The aim is to find the biaxial strain in the (111) plane at which the strain normal to the plane of InP (zinc blende) reaches -0.851 %, within 0.090 %. Calculations with PBEsol in Quantum ESPRESSO answer this. Only the settings -1.5, -0.75, +0.75 and +1.5 % are accessible in the calculations.

At -0.75 %, the result is 0.466 %. The value obtained so far was too high. It is known that a crystal that is stretched in a plane usually gets thinner across it. The next run therefore used +0.75 %, on the side this points to. It gave -0.450 %. A straight line through the last two runs reaches the target at about +1.41 %. The nearest available setting is +1.5 %, which gives -0.892 %. This value is within the tolerance. The search ends after three runs.